Which of 16 crystals of three elements has an elastic constant C12 of 39 GPa, within 5 GPa? To answer this, the elastic constant C12 of one candidate after another is calculated with MACE-MPA-0 in MACE. Earlier calculations provide the volume per atom for every candidate. These values are collected in the following table.

| candidate | volume per atom (Å³) |
|---|---|
| InCuPt2 (P4/mmm) | 15.86 |
| TaSnC2 (P-4m2) | 15.65 |
| Al6As5P (P3m1) | 23.03 |
| ZrHf7N8 (P-6m2) | 11.74 |
| Cd6SeS5 (P3m1) | 26.92 |
| Ta2ZnO6 (P4_2/mnm) | 11.89 |
| Ga4InN5 (R-3m) | 10.34 |
| GaInS2 (R3m) | 22.64 |
| CoMoSi2 (P4/mmm) | 12.15 |
| Y2PCl3 (P4/mmm) | 27.75 |
| GaBO3 (R-3c) | 8.97 |
| Si6GeSn (R3m) | 22.43 |
| Mn2TeSe (P-6m2) | 21.78 |
| In3Pd8Sn (P-6m2) | 17.29 |
| LiZnSn2 (P-3m1) | 22.14 |
| CoNiCu (I4mm) | 11.31 |

Earlier results for crystals of three elements show that those with a larger volume per atom mostly have a lower elastic constant C12. This trend guides the choice of the next candidate.

For Ta2ZnO6, the first candidate, the result is 142 GPa.

To bring the value down toward the target, we move to a larger volume per atom with Al6As5P, whose volume per atom is 23.03 Å³. Its result is 66 GPa.

A straight line through the last two results puts the target at a volume per atom of about 26.99 Å³. Of the candidates left, Cd6SeS5 (26.92 Å³) comes nearest, and it gave 43 GPa.

Its result matches the target of 39 GPa within the tolerance, so the search stops after three runs with this crystal.